## A search of crystals of space group R3m for a specified density

Using LDA in the unnamed code, the density is calculated for one candidate after another, in order to find which of 12 crystals of space group R3m reaches 5.95 g/cm³ within 0.10 g/cm³. The table below lists the mean atomic mass of each candidate, which is already known.

| candidate | mean atomic mass (u) |
|---|---|
| Si7Ge7SnC | 52 |
| La4Mn3Co5Ge4 | 82 |
| ZnSnSe2 | 86 |
| Si3Ge3Sn2C2 | 56 |
| ZrVSiN | 46 |
| Al2InBAs4 | 60 |
| InTe | 121 |
| La4Mn7CoGe4 | 81 |
| AlGa4In3P8 | 56 |
| AlGa4In3As8 | 78 |
| SiGe2C | 46 |
| AlGa4In3Sb8 | 102 |

Since earlier results for crystals of space group R3m show that a higher mean atomic mass mostly accompanies a higher density, this relation serves as a guide in choosing among the candidates.

For Si3Ge3Sn2C2, the first candidate, the calculation gives 5.05 g/cm³. The value is too low. Taking AlGa4In3As8 next, whose mean atomic mass is 78 u and thus higher, gives 5.40 g/cm³. The last two results, joined by a straight line, point to a mean atomic mass of about 113 u. The nearest candidate left is InTe (121 u), which gives 6.00 g/cm³. At 6.00 g/cm³, the result for InTe meets the target of 5.95 g/cm³, and the search is complete after three runs.